Which of 10 crystals of space group I-4 has a band gap of 0.835 eV, within 0.100 eV? To find out, we calculate the band gap with LDA in Quantum ESPRESSO for one candidate after another. The structures used here are not relaxed with the same method. They were relaxed earlier with PBEsol.

The table below gives the mean atomic mass of every candidate, which is known beforehand.

| candidate | mean atomic mass (u) |
|---|---|
| GaInCu2S4 | 54.98 |
| AlGaCu2Se4 | 67.46 |
| GaTlCu2S4 | 66.18 |
| SrZrRuPbO6 | 58.31 |
| LiSiBSe4 | 51.67 |
| LiSiBS4 | 24.87 |
| ZnBeGeSnP4 | 48.70 |
| Li2SnPbTe4 | 106.27 |
| AlGaIn2N4 | 47.80 |
| Ga2CuAgSe4 | 78.34 |

In earlier results for crystals of space group I-4, the band gap was mostly smaller when the mean atomic mass was higher. The next candidate is chosen with this in mind.

1. For the first candidate, Li2SnPbTe4, the band gap comes out as 0.191 eV.
2. The value lies below the target. The next candidate, Ga2CuAgSe4, has a lower mean atomic mass of 78.34 u and yields 0.000 eV.
3. This did not go as the rule of thumb suggested: Ga2CuAgSe4 is further from the target. The mean atomic mass is only part of the picture, so we continue. Since the value falls short of the target, SrZrRuPbO6 was taken next because of its lower mean atomic mass of 58.31 u. The result is 0.000 eV.
4. Too low. Moving to a lower mean atomic mass, the search takes AlGaIn2N4, at 47.80 u, which returns 0.958 eV.
5. From a linear estimate based on the last two results, the target should lie at a mean atomic mass of roughly 49.15 u. We take ZnBeGeSnP4, whose mean atomic mass of 48.70 u is nearest, and get 0.794 eV.

The search therefore ends with this crystal.